The task: find the biaxial strain in the (001) plane at which LaS (rock salt) has a density of 5.613 g/cm³, to within 0.020 g/cm³. Each run is an r2SCAN calculation in the unnamed code. Only the settings -2.4, -1.6, -0.8 and 0 % are available for runs.

A first run at 0 % gives 5.562 g/cm³. The value is too low. Since stretching a crystal usually lowers its density, the next setting to try is -1.6 %, which gives 5.722 g/cm³. A linear estimate from the last two runs points to about -0.51 %, so we run at -0.8 %, the closest setting, and get 5.641 g/cm³. Here the search ends without a match. The results for -0.8 % and 0 % bracket 5.613 g/cm³, but neither is close enough. The best available is -0.8 %, giving 5.641 g/cm³. Straight-line interpolation puts the target at about -0.52 %.